# Finding the thickness of a film with (010) faces that gives MgCu2O3 (Pmmn) a target surface energy

The goal is a surface energy of 1.354 J/m², within 0.004 J/m², for MgCu2O3 (Pmmn), and the setting we vary is the thickness of a film with (010) faces. All runs use PET-OMat-S in UPET. Only the settings 4.7, 9.3, 14 and 18.7 Å are available for runs, so the search is limited to these.

The search begins at 14 Å, where the value is 1.277 J/m².

This is too low, and a single run does not tell us which way to go, so a second run is made at 9.3 Å. It gives 1.282 J/m².

The change was in the right direction but not large enough, so the next run at 4.7 Å goes further and gives 1.355 J/m².

With that, the result sits within the tolerance of the target, and the search closes after three runs.